The share of O replaced by Se at which LiNbO2 (P6_3/mmc) reaches a target distance to the site's neighbours

We look for the share of O replaced by Se that brings the distance to the site's neighbours of LiNbO2 (P6_3/mmc) to 2.54 Å within 0.03 Å, using HSE06 in the unnamed code. Runs are possible at 0, 2.78, 6.25 and 25 %, and at no other setting.

The first run, at 0 %, gives 2.12 Å. The first run uses the extreme setting and gives a value that is too low. Only settings on one side remain, so the search moves to 6.25 %, which gives 2.44 Å. The direction is right, the step too small. At 25 %, further on, we obtain 2.61 Å. Between the neighbouring settings 6.25 % and 25 % the result passes the target 2.54 Å, but neither run lands within the tolerance. Of the two, 25 % gives the closer value, 2.61 Å. Interpolating linearly, we place the target at roughly 17.3 %.